# A screen of crystals of space group I4/mmm that contain antimony for a chosen density

We search 14 crystals of space group I4/mmm that contain antimony for a density of 3.5 g/cm³, within 0.2 g/cm³, and calculate the density for one candidate at a time with PBEsol in VASP.

The following table gives the mean atomic mass for each candidate, which is known before the search.

| candidate | mean atomic mass (u) |
|---|---|
| Ag2Sb2TeSe3 | 103 |
| LiCu2Sb2 | 76 |
| BaReBiSb | 164 |
| InCd2SbO2 | 82 |
| AuSb3 | 141 |
| Sr2Ti2Sb2OF2 | 63 |
| Mg4Sb2O | 51 |
| Na3Sb | 48 |
| BaCaPd4Sb4 | 109 |
| SrPd2Sb2 | 109 |
| BaHfSb2 | 140 |
| Li3Sb | 36 |
| Ca8Sb4H2O | 55 |
| BaRh2Sb2 | 117 |

To choose the next candidate, I rely on earlier results for crystals of space group I4/mmm that contain antimony: those with a higher mean atomic mass mostly have a higher density.

1. Our first calculation treats InCd2SbO2 and gives a density of 7.4 g/cm³.
2. Because the result is too high, we move to a lower mean atomic mass and choose Li3Sb (36 u). Its result is 3.5 g/cm³.

This matches 3.5 g/cm³ within the tolerance, so the search ends here after two runs.